**Finding the pressure at which Si2GeN4 (R3m) reaches a target volume per atom**

We want the pressure at which Si2GeN4 (R3m) has a volume per atom of 8.457 Å³. A tolerance of 0.020 Å³ is allowed. The runs use PBEsol in GPAW. The available settings are 0, 4, 8 and 16 GPa. No other values can be run.

Starting at 0 GPa gives 8.900 Å³. So far the value is too high. Physics helps here: pressure lowers the volume per atom. The next run therefore uses 8 GPa and gives 8.668 Å³. From the last two runs, a linear estimate gives about 15.3 GPa. The closest setting we can use is 16 GPa. This gives 8.465 Å³. The result lies within the tolerance, so the search is over.

The table sums up the runs. The rows follow the order of calculation.

```
pressure (GPa)  volume per atom (Å³)
0                              8.900
8                              8.668
16                             8.465
```